We search for the biaxial strain in the (0001) plane that brings the maximum atomic spin moment of MnCoGe (P6_3/mmc) to 2.74 μB, within 0.01 μB, using PBE calculations in VASP. Results can be obtained for 0, +0.8, +1.6 and +2.4 %, but not for intermediate or other settings.

We start at 0 % and obtain 2.71 μB.

With the value of the first run too low at the extreme setting, the search can proceed in one direction only. It continues with +0.8 %, giving 2.74 μB. This is within tolerance of the target, 2.74 μB, and the search ends after two runs.